The goal is the share of Ge replaced by Si at which GeP (single layer) has a lattice parameter a of 3.50 Å, to within 0.01 Å. Each run uses PET-OMAD-S in UPET. Calculations can be done for 0, 16.7, 66.7, 83.3 and 100 % and for no other setting.

We start at 83.3 % and get 3.52 Å. The result lies above the target. Which way to move is not yet clear, so a second run follows at 66.7 %. It gives 3.53 Å. The value moved away from the target. The next run is at 100 %, on the other side. It gives 3.50 Å. The target is met at 100 %, with 3.50 Å. That took three runs in total.